Finding the pressure at which GaBP2 (P3m1) reaches a target volume per atom

Goal: find the pressure that gives GaBP2 (P3m1) a volume per atom of 15.24 Å³, to within 0.04 Å³. Method: r2SCAN+rVV10 in VASP 6.6.1. The setting is limited to a fixed set. It can take 0, 1.5, 3 and 6 GPa, and nothing in between.

Starting at 0 GPa gives 15.66 Å³. So far the value is too high. Physics helps here: pressure lowers the volume per atom. The next run therefore uses 3 GPa and gives 15.27 Å³. The tolerance is met, and no further run is needed.